**Finding the thickness of a film with (101) faces at which TiO2 (I4_1/amd) reaches a target minimum direct gap**

At which thickness of a film with (101) faces the minimum direct gap of TiO2 (I4_1/amd) comes to 4.91 eV, within 0.03 eV, is settled here by calculations with HSE06 in the unnamed code. Only the settings 3.5, 7, 10.5 and 14 Å were available for the runs.

First, 3.5 Å is tried, giving 5.13 eV. A value that is too high at an end of the range leaves just one direction to go. So the search moves to 10.5 Å. This run gives 4.65 eV. Between 3.5 Å and 10.5 Å the target must be reached, so a run is made at 7 Å, giving 4.93 eV. With this value inside the tolerance, the search is complete after three runs.